The task is to find the pressure at which the lattice parameter a of ScInCdO4 (R3m) reaches 3.4057 Å, within 0.0030 Å. Each run is a PBEsol calculation in VASP. Only the settings 0, 2.5, 5, 7.5 and 10 GPa are supported for runs.

Starting at 0 GPa, the run returns 3.4551 Å. It is known that pressure usually shortens the lattice parameters. As the value so far is too high, 2.5 GPa is the appropriate next setting. It yields 3.4369 Å. From the last two runs, a linear estimate places the target at about 6.8 GPa. At 7.5 GPa, the nearest setting available, the result is 3.4042 Å. That lies within the tolerance, which ends the search.